Using VASP and r2SCAN, we search for the share of La replaced by Y at which La3TaO7 (Cmcm) reaches a lattice parameter a of 10.5699 Å within 0.0070 Å. Calculations are available only at the following settings: 0, 16.7, 66.7, 83.3 and 100 %.

We begin at 0 % and obtain 11.1900 Å.

Our first choice was an extreme setting, and it produced a value that is too high. Only one side of the range is left to search. Running 66.7 % gives 10.6471 Å.

Next, a straight line through the two latest points suggests about 76 %. The nearest available choice, 83.3 %, yields 10.5898 Å.

Moving further in the same direction, to 100 %, we obtain 10.5541 Å.

Since 83.3 % and 100 % are neighbours and their results straddle 10.5699 Å without either falling within the tolerance, no available setting fits. The best we can do is 100 %, at 10.5541 Å. Drawing a straight line between the two results, the target is reached at about 93 %.